Search for a target minimum direct gap among crystals that contain tellurium

I go through 8 crystals that contain tellurium one by one, calculating the minimum direct gap with B3PW91 in PySCF 2.15.1, until one is within 0.1 eV of 2.2 eV. The geometries come from an earlier relaxation with PBE+D3(BJ).

Known mean atomic mass of each candidate:

```json
[
  {"candidate": "LaGaTe3", "structure": "P3m1", "mean atomic mass (u)": 118},
  {"candidate": "Al4Te2SeS", "structure": "P3m1", "mean atomic mass (u)": 59},
  {"candidate": "LaAlTe3", "structure": "P3m1", "mean atomic mass (u)": 110},
  {"candidate": "BiSbTe3", "structure": "R3m", "mean atomic mass (u)": 143},
  {"candidate": "LaScTe3", "structure": "P3m1", "mean atomic mass (u)": 113},
  {"candidate": "MoTeSe", "structure": "P6_3mc", "mean atomic mass (u)": 101},
  {"candidate": "LaInTe3", "structure": "P3m1", "mean atomic mass (u)": 127},
  {"candidate": "Bi2Te2Se", "structure": "R3m", "mean atomic mass (u)": 150}
]
```

Earlier results for crystals that contain tellurium show that those with a higher mean atomic mass mostly have a smaller minimum direct gap. I use this to choose the next candidate.

The first crystal I calculate is LaGaTe3, with a minimum direct gap of 1.0 eV.

Below target, so I go to Al4Te2SeS, with a lower mean atomic mass of 59 u, and get 2.5 eV.

The result is too high. Next is MoTeSe, with a mean atomic mass of 101 u, which is higher. It gives 2.3 eV.

It matches 2.2 eV within the tolerance, so this is the crystal I wanted.